## Identifying, among crystals of three elements, a crystal with the required band gap

Among 14 crystals of three elements, we seek one whose band gap is 1.2 eV within 0.1 eV, calculating candidates one by one with PBEsol+D3(BJ) in VASP 6.6.1. The table below lists the formation energy of each candidate, taken from calculations carried out previously.

| candidate | structure | formation energy (eV/atom) |
|---|---|---|
| NaHS | Pbcm | -0.7948 |
| SrSnO3 | Pnma | -2.4995 |
| Al4As3P | P-43m | -0.3962 |
| Mg5TeSe4 | I-4m2 | -1.0828 |
| SiSnPb8 | Cm | 0.4316 |
| GaBP2 | P-4m2 | -0.1958 |
| SiGe2Pb3 | P3m1 | 0.4227 |
| In2AsP | R3m | -0.1311 |
| Zn2In2S5 | R3m | -0.6969 |
| Ca3TeC | Pm-3m | -0.6380 |
| Cd4Te3S | P-43m | -0.3455 |
| NaHS | P2_1/m | -0.7963 |
| MgGeP2 | I-42d | -0.2541 |
| ZnSnN2 | P-6m2 | 0.6270 |

Among crystals of three elements, a higher formation energy has generally gone together with a smaller band gap in earlier results. The search makes use of this.

We begin with In2AsP, which gives 0.2 eV. To raise the result, a candidate with a lower formation energy is needed, and NaHS (Pbcm) (-0.7948 eV/atom) is calculated next, giving 3.2 eV. A straight line through the last two results puts the target at a formation energy of about -0.3523 eV/atom. Of the remaining candidates, Cd4Te3S comes nearest (-0.3455 eV/atom), and it gives 0.6 eV. The two most recent results, taken as lying on a straight line, indicate a formation energy of approximately -0.4492 eV/atom. Al4As3P, with -0.3962 eV/atom, is closest to this and yields 1.2 eV. The target of 1.2 eV is matched to within the tolerance, and the search among the crystals stops here.